Goal: find, among 14 crystals of two elements, a crystal whose density of states near the Fermi level is 0.78 states/eV per atom within 0.04 states/eV per atom. Calculations use RPBE in Quantum ESPRESSO, one candidate at a time.

Previous calculations give these mean nearest-neighbour distances for the candidates.

| candidate | mean nearest-neighbour distance (Å) |
|---|---|
| NiSi2 (fluorite) | 2.3696 |
| Ta3Hg (Cu3Au type) | 2.9861 |
| ZrBe5 (P6/mmm) | 2.2679 |
| TiC (rock salt) | 2.1771 |
| ZrN (rock salt) | 2.3068 |
| TiN (rock salt) | 2.1352 |
| NbC (rock salt) | 2.2485 |
| PdSb (P6_3/mmc) | 2.6976 |
| NbN (WC type) | 2.2433 |
| TaW (Cmmm) | 2.8057 |
| PdSb (NiAs type) | 2.8057 |
| ZnBe5 (P6/mmm) | 2.2213 |
| ZrNi2 (cubic Laves) | 2.6305 |
| MgRh (CsCl type) | 2.7323 |

Earlier results for crystals of two elements show that those with a larger mean nearest-neighbour distance mostly have a higher density of states near the Fermi level. This guides the choice among the candidates.

A first calculation on NbN returns 0.11 states/eV per atom.

Too low. Next is TaW, which has a larger mean nearest-neighbour distance (2.8057 Å), giving 0.79 states/eV per atom.

Found it. This crystal meets the tolerance after two runs.